This protocol describes a search for the pressure at which the net spin moment per atom of MnS (wurtzite) equals 2.290 μB within 0.010 μB. All runs use PBEsol in GPAW. Keep in mind that calculations are possible at 0, 1.5, 3, 4.5 and 6 GPa and at no other settings.

The starting point is 0 GPa, with a result of 2.434 μB. The first run used a setting at one end of the available range, and its result came out too high. Only settings on one side are left to try, so the next run uses 1.5 GPa. It gives 2.393 μB. The last step went the right way but not far enough. We go further, to 3 GPa, and obtain 2.314 μB. The direction was right, but the step was too short. The next run is at 6 GPa, further on. It gives 0.000 μB. The runs at 3 GPa and 6 GPa lie on either side of the target. A run at 4.5 GPa, between them, gives 2.258 μB. No available setting meets the tolerance. The target of 2.290 μB falls between the results for the neighbouring settings 3 GPa and 4.5 GPa, yet both miss it by too much. Closest is 3 GPa, which gave 2.314 μB. Interpolating linearly between the two results, the target would be reached at about 3.6 GPa.